**Finding the biaxial strain in the (0001) plane that gives ZrReTeS3 (P3m1) a chosen volume per atom**

We want to know at which biaxial strain in the (0001) plane the volume per atom of ZrReTeS3 (P3m1) comes to 21.59 Å³, allowing a deviation of 0.06 Å³. Calculations with PBE+D3(BJ) in VASP give the answer. Keep in mind that the settings are fixed in advance. Only -1.2, 0, +1.2 and +2.4 % can be used.

The search begins with a run at 0 %, which gives 20.82 Å³. To correct a value that is too low, we use the fact that stretching a crystal usually gives it more volume. This leads to +1.2 %, and the run gives 21.20 Å³. From the last two runs, a linear estimate gives about +2.4 %. The run at +2.4 %, the nearest setting available, yields 21.59 Å³. With this result close enough to 21.59 Å³, the search ends after three runs.